# Finding a crystal with a target electron affinity among films with (110) faces

Here the search is over 10 films with (110) faces for an electron affinity of 3.74 eV, allowing 0.10 eV. The calculations are done one at a time with HSE06 in VASP. Before these calculations, the structures had been relaxed with a different method, PBEsol.

The table below lists the band gap of each candidate, as known from earlier calculations.

<table>
<tr><th>candidate</th><th>crystal structure</th><th>film</th><th>band gap (eV)</th></tr>
<tr><td>ScAlN2(110)</td><td>P4/mmm</td><td>8.6 Å</td><td>2.52</td></tr>
<tr><td>AlN(110)</td><td>–</td><td>11 Å, Al at the surface</td><td>3.85</td></tr>
<tr><td>CdTe(110)</td><td>zinc blende</td><td>13.9 Å</td><td>2.07</td></tr>
<tr><td>GaCuSe2(110)</td><td>I-42d</td><td>4.0 Å</td><td>2.85</td></tr>
<tr><td>SrPbTe2(110)</td><td>–</td><td>9 Å, Pb at the surface</td><td>1.22</td></tr>
<tr><td>KH(110)</td><td>rock salt</td><td>11.9 Å</td><td>3.27</td></tr>
<tr><td>AlAs(110)</td><td>–</td><td>8 Å, As at the surface</td><td>1.81</td></tr>
<tr><td>ZnS(110)</td><td>zinc blende</td><td>3.8 Å</td><td>3.99</td></tr>
<tr><td>GaSb(110)</td><td>zinc blende</td><td>13.0 Å</td><td>1.08</td></tr>
<tr><td>Hg2SeS(110)</td><td>–</td><td>9 Å, S at the surface</td><td>1.31</td></tr>
</table>

For films with (110) faces, earlier results show that those with a larger band gap mostly have a smaller electron affinity. That helps decide which candidate to try next.

1. I started with ScAlN2(110), whose electron affinity comes out as 1.73 eV.
2. Since the result is too low, I moved to a crystal with a smaller band gap, namely GaSb(110) (1.08 eV), which gives 3.77 eV.

With this result the crystal counts as a match for 3.74 eV, and no further candidates need to be checked.